Which of 12 crystals of four elements has a mean nearest-neighbour distance of 2.3049 Å, to within 0.0200 Å, is determined by calculating one candidate after another with PET-MAD-S 1.6 in UPET 0.3.1.

The candidates are listed below together with their mean atomic masses, which are known in advance.

| candidate | structure | mean atomic mass (u) |
|---|---|---|
| ScV2N2Cl | P-6m2 | 35.1 |
| MgZn3Pb2S6 | P4/mmm | 68.9 |
| Zn6Cd2SeS7 | Cm | 57.5 |
| Cu3AsSe2S2 | Cmm2 | 61.0 |
| HfTiSi2O8 | Pm | 34.2 |
| HfNbCN | P4/mmm | 74.4 |
| YScIn2N4 | Pmmm | 52.4 |
| AlB2Sb3P6 | P31m | 50.0 |
| BaNaIn3P4 | P-43m | 69.9 |
| Ag2SnTe2Se | Cmc2_1 | 111.4 |
| TaNbW2S8 | Cmm2 | 74.8 |
| YZn3As2P | P-6m2 | 66.6 |

Earlier results for crystals of four elements show that those with a higher mean atomic mass mostly have a larger mean nearest-neighbour distance. This was used to guide the choice of candidates.

The first candidate is ScV2N2Cl, for which a mean nearest-neighbour distance of 2.0642 Å is obtained.

A crystal with a higher mean atomic mass is required because the result lies below the target. Zn6Cd2SeS7, with a mean atomic mass of 57.5 u, is calculated next and gives 2.3674 Å.

A straight line through the last two results places the target at a mean atomic mass of about 52.9 u. Of the remaining candidates, YScIn2N4 (52.4 u) comes closest and gives 2.3069 Å.

This crystal is thus the one sought, and no further candidates were calculated. In total, three runs were made.